### Finding the biaxial strain in the (100) plane that gives Nb2O5 (C2/m) a target minimum direct gap

We want the biaxial strain in the (100) plane at which Nb2O5 (C2/m) has a minimum direct gap of 5.14 eV, to within 0.02 eV. The runs use DD-r2SCANH in the unnamed code. All structures were first relaxed with HSE06. The calculations here then started from them. The available settings are -1.5, -0.75, 0, +0.75 and +1.5 %. There are no runs at any other setting.

First run, at 0 %: 5.31 eV.

That is too high, and one run does not tell us which way to go. So a second run at -1.5 %: it gives 5.14 eV. That is within the tolerance, so the search stops here.